**Screening crystals that contain calcium for a target band gap**

The search covers 15 crystals that contain calcium, looking for one with a band gap of 1.83 eV, within 0.20 eV. Each candidate is calculated separately with HSE06@PBE in GPAW 26.7.0. The atomic positions and cell shapes were taken from LDA relaxations done beforehand. For each candidate, the table below gives its mean atomic mass, which is known beforehand.

```json
[
  {"candidate": "Rb2CaCdCl6", "structure": "P4/mmm", "mean atomic mass (u)": 53.6},
  {"candidate": "SrCaHf2O6", "structure": "P4/mmm", "mean atomic mass (u)": 58.1},
  {"candidate": "Ca2ZrPbO6", "structure": "P4/mmm", "mean atomic mass (u)": 47.5},
  {"candidate": "BaCa2Sb2", "structure": "P-3m1", "mean atomic mass (u)": 92.2},
  {"candidate": "BaCaZr2O6", "structure": "P4/mmm", "mean atomic mass (u)": 45.6},
  {"candidate": "BaCa2Bi2", "structure": "P-3m1", "mean atomic mass (u)": 127.1},
  {"candidate": "CaF2", "structure": "fluorite", "mean atomic mass (u)": 26.0},
  {"candidate": "CaSnO3", "structure": "Pnma", "mean atomic mass (u)": 41.4},
  {"candidate": "CaZnSeS", "structure": "P3m1", "mean atomic mass (u)": 54.1},
  {"candidate": "Ca2MgCdSi4O12", "structure": "C2", "mean atomic mass (u)": 26.1},
  {"candidate": "CaClF", "structure": "P4/nmm", "mean atomic mass (u)": 31.5},
  {"candidate": "SrCaS2", "structure": "R-3m", "mean atomic mass (u)": 48.0},
  {"candidate": "CaSnO3", "structure": "R3m", "mean atomic mass (u)": 41.4},
  {"candidate": "BaCaPt3O8", "structure": "R3m", "mean atomic mass (u)": 68.5},
  {"candidate": "BaCa2As2", "structure": "P-3m1", "mean atomic mass (u)": 73.5}
]
```

A pattern from earlier results for crystals that contain calcium helps here: those whose mean atomic mass is higher mostly have a band gap that is smaller.

1. First up is BaCa2As2, which gives 2.08 eV.
2. The result lies above the target. We move to a crystal with a higher mean atomic mass, BaCa2Sb2 (92.2 u), and get 1.72 eV.

That matches the target of 1.83 eV within the tolerance, so the search ends with this crystal.